At which share of Si replaced by C the lattice parameter c of SiO2 (P3_121) reaches 4.6192 Å, within 0.0400 Å, is determined below by a series of MACE-MPA-0+D3(BJ) calculations in MACE 0.3.16. The available runs are restricted to the settings 0, 33.3, 66.7 and 100 %.

The search starts at 0 %, where the result is 5.4349 Å. Because the initial run was made at the extreme setting and its value was too high, the search could continue in one direction only. At 66.7 % the value is 4.8332 Å.

From the last two runs, a linear estimate puts the target at approximately 90 %. The next run is therefore at 100 %, the nearest setting available, and gives 4.6126 Å. The result agrees with the target of 4.6192 Å within the tolerance, so no further run is needed.